Problem: from 13 crystals of two elements, find a crystal with a minimum direct gap of 1.677 eV (tolerance 0.100 eV). The minimum direct gap is computed with PBE+D3(BJ) in Quantum ESPRESSO 7.5 for one candidate at a time. Before these calculations, the structures had been relaxed with a different method, r2SCAN. For all candidates the mean atomic mass is known in advance:

| candidate | structure | mean atomic mass (u) |
|---|---|---|
| ZnS | P4_2/mnm | 48.7 |
| InP | wurtzite | 72.9 |
| ZnF2 | rutile | 34.5 |
| B6P | R-3m | 13.7 |
| SbO2 | C2/c | 51.3 |
| AlN | zinc blende | 20.5 |
| GaAs | zinc blende | 72.3 |
| CdP2 | Pna2_1 | 58.1 |
| SiC | P3m1 | 20.0 |
| CdP2 | P4_32_12 | 58.1 |
| LiF | rock salt | 13.0 |
| Na3Sb | P6_3/mmc | 47.7 |
| K3Sb | P6_3/mmc | 59.8 |

For crystals of two elements, earlier results suggest that a higher mean atomic mass usually comes with a smaller minimum direct gap, so the choice follows that trend.

The first candidate is ZnS. Its minimum direct gap comes out as 2.304 eV.

Since the value exceeds the target, we turn to a crystal with a higher mean atomic mass, SbO2 (51.3 u). Its result is 2.415 eV.

The rule of thumb fails for SbO2, whose result moved away from the target. The mean atomic mass is a guide, not a complete description, and further candidates are needed. Since the value exceeds the target, we turn to a crystal with a higher mean atomic mass, CdP2 (P4_32_12) (58.1 u). Its result is 1.629 eV.

Since this value is within the tolerance of the target, the crystal is the one sought, found after three runs.